This entry searches 13 point defects in crystals that contain tellurium for a change in volume per atom of 2.5 %, within 0.1 %. Each candidate is calculated in turn with MACE-MPA-0 in MACE. The table lists the distance to the site's neighbours of each candidate, taken from earlier calculations.

| candidate | crystal structure | defect | mean distance to neighbours (Å) |
|---|---|---|---|
| Mo3Te4 | R-3 | V-doped, cell of 28 atoms | 2.750 |
| Zr5Te4 | I4/m | P-doped, cell of 27 atoms | 2.706 |
| Ga2TeS2 | I4_1md | Bi-doped, cell of 40 atoms | 2.754 |
| ZnCdHg2Te4 | Pmm2 | 25% As | 2.607 |
| LiGaTe2 | R3m | Sn-doped, cell of 28 atoms | 2.988 |
| MgCdTe2 | R3m | In-doped, −2% biaxial strain in the (0001) plane, cell of 28 atoms | 2.855 |
| Mg2Cd2Te3Se | C2 | 8.33% Sb | 2.771 |
| ZnCd2Hg2Te5 | R3m | 20% Sb | 2.765 |
| Pb5Te3Se2 | R-3m | In-doped, cell of 30 atoms | 2.987 |
| Cd3Hg3Te4Se2 | Cm | Ag-doped, cell of 24 atoms | 2.769 |
| ZnCdTeSe | R3m | As-doped, cell of 28 atoms | 2.563 |
| ZnCd4Te4Se | I-4m2 | Ga-doped, cell of 50 atoms | 2.723 |
| CdTe | wurtzite | Sn-doped, cell of 36 atoms | 3.133 |

The choice is guided by earlier results for point defects in crystals that contain tellurium. In these, a larger distance to the site's neighbours mostly comes with a larger change in volume per atom. The search starts with Bi-doped Ga2TeS2. The result is -0.3 %. The value falls short. Moving to a larger distance to the site's neighbours, the next candidate is Sn-doped LiGaTe2 (2.988 Å). It gives 2.5 %. That is close enough to 2.5 %. This crystal is the one looked for.